The aim is to find which of 10 crystals of space group Immm has a minimum direct gap of 3.67 eV to within 0.20 eV. Candidates are taken one at a time and calculated with HSE06@PBE in GPAW 26.7.0. Structural relaxation was done beforehand with PBE.

Below are the candidates together with their known mean atomic mass.

| candidate | mean atomic mass (u) |
|---|---|
| Al2BN3 | 17.80 |
| Y2TaNbO8 | 48.30 |
| Si3GeO8 | 23.74 |
| ZrHf2O6 | 60.47 |
| Zr3GeO8 | 39.52 |
| Ag3BrCl2 | 79.07 |
| SiGe3O8 | 31.16 |
| YIn2N3 | 60.09 |
| Na3Ag2F5 | 37.97 |
| Pb3Se2S | 135.27 |

In crystals of space group Immm, as earlier results show, the minimum direct gap mostly decreases as the mean atomic mass becomes higher. This served as our guide in the search.

The first candidate is Al2BN3, and its minimum direct gap comes out as 4.71 eV.

To bring the value down, we take Na3Ag2F5, which has a higher mean atomic mass (37.97 u). This gives 3.29 eV.

A straight-line estimate through the latest two results gives a mean atomic mass of about 32.57 u. Of the candidates not yet calculated, SiGe3O8 lies nearest, at 31.16 u, and yields 3.75 eV.

This is within the tolerance of the target value, so this crystal is the one we wanted and no further candidates need to be checked.